The target was a bulk modulus of 254 GPa, within 7 GPa. The candidates were 13 crystals that contain tantalum. I calculated one at a time, with PET-OMAD-S in UPET. From earlier calculations, the candidates have the following formation energies.

| candidate | structure | formation energy (eV/atom) |
|---|---|---|
| TaNbSbAs | Imm2 | −0.379 |
| TaVAl6 | Cmmm | −0.285 |
| TaMoSi | P-62m | −0.588 |
| Ta3B2 | P4/mbm | −0.725 |
| Ta4Nb2N3 | C2/m | −1.085 |
| HfTa2V2C5 | Immm | −0.663 |
| Ti7TaSi8 | Pmmm | −0.580 |
| Ta3Ge | Pm-3n | −0.218 |
| Ta2Nb4C3 | P-3m1 | −0.581 |
| TaNbCN | P31m | −0.851 |
| Ta2Zn3CdN6 | C2 | −0.435 |
| TaNbBi2 | Cm | 0.363 |
| TaNbN2 | P2/m | −1.152 |

For crystals that contain tantalum, earlier results show a clear trend. A higher formation energy usually means a lower bulk modulus. So I picked candidates with that in mind.

The first run was for TaNbCN. It gave a bulk modulus of 286 GPa.

The result was above the target. So I went to a higher formation energy and chose Ta3B2 (−0.725 eV/atom). That gave 247 GPa.

That matches 254 GPa within the tolerance. This is the one. It took two runs.